Worked example: the biaxial strain in the (0001) plane at which Ga8TeSe7 (P3m1) reaches a given volume per atom

For Ga8TeSe7 (P3m1) we seek the biaxial strain in the (0001) plane that brings its volume per atom to 24.723 Å³, allowing a tolerance of 0.040 Å³. The calculations are run with PBE+D3(BJ) in GPAW 26.7.0. The settings at which a run can be made are -2.4, -1.6, -0.8 and 0 %, and none besides.

A first calculation at 0 % yields 25.281 Å³. As the current value is too high and stretching a crystal usually gives it more volume, the search moves to −1.6 %. This gives 24.713 Å³. That result is close enough to the target of 24.723 Å³, and the search ends after two runs. To hit 24.723 Å³ exactly, interpolation between the runs points to a setting of about −1.572 %.